## Searching among crystals that contain titanium for a crystal with a chosen mean nearest-neighbour distance

Which of 10 crystals that contain titanium has a mean nearest-neighbour distance of 1.82 Å, to within 0.04 Å? The mean nearest-neighbour distance is calculated for one candidate after another with PBEsol in GPAW. For all candidates the mean atomic mass is known in advance, as the table shows.

```json
[
  {"candidate": "SrCaTiSnO6", "structure": "Pmmm", "mean atomic mass (u)": 39},
  {"candidate": "TiO2", "structure": "P3_221", "mean atomic mass (u)": 27},
  {"candidate": "Ba2SrTi3O9", "structure": "Pm", "mean atomic mass (u)": 43},
  {"candidate": "TiSnO4", "structure": "P6_3", "mean atomic mass (u)": 38},
  {"candidate": "Ba2HfTiO6", "structure": "Fm-3m", "mean atomic mass (u)": 60},
  {"candidate": "TiAl", "structure": "I4_1/amd", "mean atomic mass (u)": 37},
  {"candidate": "Ti3Sn", "structure": "Cmcm", "mean atomic mass (u)": 66},
  {"candidate": "Ti3Ga", "structure": "I4/mmm", "mean atomic mass (u)": 53},
  {"candidate": "Ti4CN2", "structure": "I-4m2", "mean atomic mass (u)": 33},
  {"candidate": "ZrTi2WSi4", "structure": "Pmmm", "mean atomic mass (u)": 60}
]
```

The choice of candidates draws on earlier results for crystals that contain titanium, in which those with a higher mean atomic mass mostly show a larger mean nearest-neighbour distance.

A first calculation on TiAl yields 2.70 Å. Since the result is above the target, TiO2 is chosen next for its lower mean atomic mass of 27 u. Its result is 1.81 Å. Being within the tolerance, this crystal concludes the search.